Finding a target substitution energy among bismuth-doped crystals

We look for a crystal with a substitution energy of 4.04 eV, allowing 0.30 eV, among 11 bismuth-doped crystals. One candidate at a time is calculated with r2SCAN in VASP.

For each candidate, the change in volume per atom is already known from previous calculations:

```
candidate  crystal structure                      defect  change in volume (%)
Ge                     Pm-3m  Bi-doped, cell of 32 atoms                 2.471
Zr3HfN4                 Cmmm  Bi-doped, cell of 32 atoms                 2.533
TiSnO3                  P4mm  Bi-doped, cell of 30 atoms                 0.122
SnSiO4                  Cmmm  Bi-doped, cell of 24 atoms                 3.717
Zn2SeS                   R3m  Bi-doped, cell of 32 atoms                 3.090
YAl2Ge2                P-3m1  Bi-doped, cell of 30 atoms                 3.058
SiGe                    Imm2  Bi-doped, cell of 32 atoms                 2.126
SrAlSi                 P-6m2  Bi-doped, cell of 24 atoms                 2.535
WGe2                  I4/mmm  Bi-doped, cell of 27 atoms                 2.996
Cu3SbSe4               I-42m  Bi-doped, cell of 32 atoms                 0.846
Ta3WN4                 P-6m2  Bi-doped, cell of 32 atoms                 3.004
```

Within bismuth-doped crystals, the substitution energy has mostly been higher where the change in volume per atom is larger, according to earlier results. This rule, limited to bismuth-doped crystals, steers the choice of candidates.

1. The search starts with Bi-doped WGe2, which gives 2.72 eV.
2. The result falls short, and the next choice is Bi-doped SnSiO4, whose change in volume per atom of 3.717 % is larger. It yields 3.98 eV.

The search ends with this crystal, after two runs.